The question addressed here is at which biaxial strain in the (0001) plane the density of GaInAs2 (R3m) reaches 5.144 g/cm³, within 0.010 g/cm³, and it is answered by PBE calculations in CP2K. Calculations are available only at 0, +1.2, +2.4 and +3.6 %, so the answer can be given only in terms of these settings.

The first run, at +2.4 %, gives 4.967 g/cm³. The present value is too low. Given that stretching a crystal usually lowers its density, the appropriate step is towards 0 %, and the run at that setting returned 5.146 g/cm³.

This falls within the tolerance around the target of 5.144 g/cm³, so the search closes after two runs. By interpolation between the runs, a value of exactly 5.144 g/cm³ corresponds to a setting of about +0.03 %.